Finding the biaxial strain in the (100) plane that gives Sr2TaInO6 (C2/m) the wanted mean nearest-neighbour distance

We want to find the biaxial strain in the (100) plane at which Sr2TaInO6 (C2/m) has a mean nearest-neighbour distance of 2.134 Å, within 0.001 Å. The runs are done with PBE in VASP. Keep in mind that calculations are available only at 0, +1, +2 and +3 %, so the answer has to be one of these settings.

The first run, at 0 %, gives 2.123 Å. So far the result is too low. Recall that stretching a crystal usually moves its atoms apart. Following that, we try +1 % next and obtain 2.129 Å.

A straight line through the last two runs reaches the target at about +1.8 %. The nearest available setting is +2 %, which gives 2.134 Å. That is within the tolerance, which ends the search after three runs.